The formation energy as a search criterion across crystals with the rock-salt structure

We look among 10 crystals with the rock-salt structure for one with a formation energy of −0.4472 eV/atom, within 0.0400 eV/atom. The formation energy is calculated for one candidate at a time, with rVV10 in Quantum ESPRESSO 7.5. Earlier calculations give the mean nearest-neighbour distance of each candidate:

| candidate | mean nearest-neighbour distance (Å) |
|---|---|
| BN | 1.7696 |
| SiC | 2.0420 |
| PbTe | 3.2807 |
| InTe | 3.1572 |
| InN | 2.3745 |
| PbS | 3.0030 |
| GeS | 2.7534 |
| InP | 2.7921 |
| InSe | 2.9779 |
| GeTe | 3.0488 |

Earlier results for crystals with the rock-salt structure show that a larger mean nearest-neighbour distance mostly goes with a lower formation energy. This guides the choice. First, SiC: the formation energy is 0.6048 eV/atom. Too high, so a crystal with a larger mean nearest-neighbour distance is tried: InTe, at 3.1572 Å, which gives −0.3055 eV/atom. This is too high, so a crystal with a larger mean nearest-neighbour distance is next: PbTe, with 3.2807 Å. It gives −0.4086 eV/atom. The result is close enough to −0.4472 eV/atom, so this is the crystal looked for.